## Search of crystals that contain potassium for a set value of band gap

A band gap of 1.108 eV, to within 0.100 eV, is sought among 11 crystals that contain potassium. Each candidate in turn is calculated with PBEsol in Quantum ESPRESSO 7.5. All crystal structures were relaxed beforehand with PBE.

Each candidate is listed below together with its mean atomic mass, which is already known.

```
candidate          mean atomic mass (u)
KSbSO2 (P4mm)                     44.98
KIO3 (R3m)                        42.80
K2AgSbCl6 (Fm-3m)                 52.05
K2CO3 (P6_3/mmc)                  23.03
K2WBr5Cl (I4mm)                   77.45
KNa2SbBr6 (P4/m)                  68.63
KNa2SbCl6 (P4/m)                  41.95
KScPb2O6 (Amm2)                   59.44
KNa2SbI6 (P4/m)                   96.82
K6TaNbSe16 (C2)                   73.83
KFe2As2 (I4/mmm)                  60.13
```

Previous work on crystals that contain potassium shows that a higher mean atomic mass usually goes with a smaller band gap. Within crystals that contain potassium, this serves as a guide when choosing which candidate to calculate. The first calculation, for KSbSO2, yields 0.000 eV. Since the result falls short of the target, K2CO3 is chosen next for its lower mean atomic mass of 23.03 u. Its value is 3.240 eV. The last two results, taken on a straight line, point to a mean atomic mass of about 37.47 u. Of those still untried, KNa2SbCl6 (41.95 u) lies closest, and it gives 1.136 eV. Being within the tolerance, this crystal satisfies the search, and no further candidates are examined.